Question: which pressure gives AlN (wurtzite) a minimum direct gap of 4.18 eV, within 0.01 eV? It is answered by runs with PBEsol in GPAW. At settings other than 0, 1.5, 3, 4.5 and 6 GPa, no runs are possible.

A first calculation at 0 GPa yields 4.06 eV. Result of the first run: too low, at an extreme setting. That leaves the settings on one side only. Next: 1.5 GPa, which gives 4.12 eV. Drawing a straight line through the last two results puts the target at about 3.0 GPa, so 3 GPa is run next and gives 4.18 eV. Since this lies within the tolerance of the target value, no further runs are needed.